Task: find which of 10 crystals that contain selenium has a minimum direct gap of 1.371 eV, within 0.050 eV. The minimum direct gap is calculated for one candidate at a time with LDA in SIESTA. The volume per atom of every candidate is known from earlier calculations and is listed below.

| candidate | volume per atom (Å³) |
|---|---|
| SiSeS (P3m1) | 19.01 |
| Ge2Sb4Te7Se (Pm) | 29.50 |
| Cd2TeSe (P3m1) | 30.55 |
| GaInSeS (Cm) | 22.38 |
| Zn7SeS6 (Imm2) | 18.95 |
| MgCd2Se3 (I-4m2) | 26.93 |
| MgIn2Se4 (I-42d) | 25.15 |
| GaSe (P-6m2) | 23.82 |
| ZrSe2 (P4_2/nmc) | 23.17 |
| InSbSe3 (R3m) | 25.39 |

In earlier results on crystals that contain selenium, volumes per atom and minimum direct gaps mostly move in opposite directions, a larger volume per atom going with a smaller minimum direct gap. The search relies on this.

The search starts with ZrSe2, whose minimum direct gap comes out as 0.473 eV. This is too low, so the next candidate has a smaller volume per atom: Zn7SeS6, with 18.95 Å³. It gives 2.037 eV. This is too high, so the next candidate has a larger volume per atom: GaInSeS, with 22.38 Å³. It gives 1.255 eV. To raise the result, SiSeS is tried, with a smaller volume per atom of 19.01 Å³. It gives 1.434 eV. After four runs, the search stops with no crystal found. The results and the guiding rule place the required volume per atom between 19.01 Å³ and 22.38 Å³. None of the remaining candidates lies there, and the nearest value obtained is 1.434 eV, for SiSeS.